Which of 10 crystals that contain cobalt has a density of states near the Fermi level of 0.288 states/eV per atom? A deviation of up to 0.030 states/eV per atom is accepted. The density of states near the Fermi level is computed with PBEsol in SIESTA, for one crystal after another. LDA was used for an earlier relaxation of the crystal structures. Each candidate's mean atomic mass is available before the search starts. The values are as follows.

\begin{tabular}{lrr}
\hline
candidate & structure & mean atomic mass (u) \\
\hline
FeCoPb2O6 & Fm-3m & 62.5 \\
Co5Pd2Pt & P3m1 & 87.8 \\
Ba2FeCoO6 & Fm-3m & 48.5 \\
ZnCo6GeC2 & P4/mmm & 51.6 \\
CoNi4Pt2Ru & Pmmm & 98.1 \\
CrCoAs & P4/nmm & 62.0 \\
YV2CoH6 & Amm2 & 25.6 \\
Fe3CoNiPd & Amm2 & 65.3 \\
Co2NiSi6 & P-3m1 & 38.3 \\
CoNiRuSi6 & Imm2 & 43.0 \\
\hline
\end{tabular}

Among crystals that contain cobalt, a higher mean atomic mass mostly goes with a higher density of states near the Fermi level. The search uses this to choose the next candidate. Co5Pd2Pt is calculated first. It gives 0.913 states/eV per atom. The target is lower than this result. The next choice is ZnCo6GeC2, whose mean atomic mass is lower, at 51.6 u. It gives 0.591 states/eV per atom. The value is too high. Co2NiSi6 is calculated next, because its mean atomic mass of 38.3 u is lower. The result is 0.223 states/eV per atom. Fitting a straight line to the last two results gives a mean atomic mass of about 40.6 u. Of the candidates left, CoNiRuSi6 is closest, with 43.0 u. It yields 0.332 states/eV per atom. The interval for the wanted mean atomic mass is now bounded by 38.3 u and 43.0 u. This interval follows from the results so far and the search rule. No untried candidate lies inside it, so the search ends here. In total, four runs were made. The nearest value came from CoNiRuSi6, at 0.332 states/eV per atom.